## Finding the pressure that gives Ti2MoN3 (Immm) a chosen volume per atom

For Ti2MoN3 (Immm), the volume per atom depends on the pressure. We look for the setting that gives 9.36 Å³, within 0.02 Å³, using r2SCAN in VASP. The available settings are limited to 0, 3, 6 and 12 GPa. Other settings cannot be computed.

We start at 6 GPa. The result is 9.53 Å³.

Here the result is too high. Since pressure lowers the volume per atom, we can tell where to look rather than guess. The next run uses 12 GPa, and it yields 9.37 Å³. The run at 12 GPa gives 9.37 Å³, which is close enough to 9.36 Å³. The search ends after two runs.